# Looking through crystals of space group I-4m2 for a given maximum zone-centre phonon frequency without LO shift

Among 11 crystals of space group I-4m2, which one has a maximum zone-centre phonon frequency without LO shift of 939.16 cm⁻¹ to within 30.00 cm⁻¹? We calculate the maximum zone-centre phonon frequency without LO shift with HSE06 in the unnamed code, taking one candidate at a time. The mean atomic mass of each candidate is already known and is listed in the table below.

| candidate | mean atomic mass (u) |
|---|---|
| Al2CuAsTe2 | 75 |
| Al2CuAsS2 | 43 |
| Be4CdTe5 | 79 |
| SrCuAgGe2 | 81 |
| Al2CuAsSe2 | 58 |
| SrCuAuGe2 | 99 |
| Hf2SiGeO8 | 49 |
| LuScAs2O8 | 41 |
| BaMgAl3 | 49 |
| BaMgGa3 | 74 |
| LuScNb2O8 | 44 |

To guide the choice, we rely on earlier results for crystals of space group I-4m2: in these, a higher mean atomic mass is mostly found together with a lower maximum zone-centre phonon frequency without LO shift.

For SrCuAgGe2, the first candidate, the calculation yields 214.68 cm⁻¹. Since the value is too low, we choose LuScAs2O8, which has a lower mean atomic mass of 41 u. The calculation yields 931.52 cm⁻¹. This crystal therefore meets the target of 939.16 cm⁻¹ within the tolerance, and the search ends after two runs.